At which share of O replaced by F does the distance to the site's neighbours of SiO2 (rutile) come to 1.980 Å, within 0.008 Å? I used SevenNet-l3i5 calculations in SevenNet to find out. My runs can be set up at 0, 6.25, 12.5 and 25 % and nowhere else.

I started at 0 %, which gives 1.796 Å. The first run was at an extreme setting and gave a value that was too low. Only settings on one side of it remain, so I continued with 6.25 %, which gives 1.959 Å. Since the step went the right way but stopped short, I continued to 12.5 %, which gives 1.979 Å. With this result the search is finished, after three runs in total.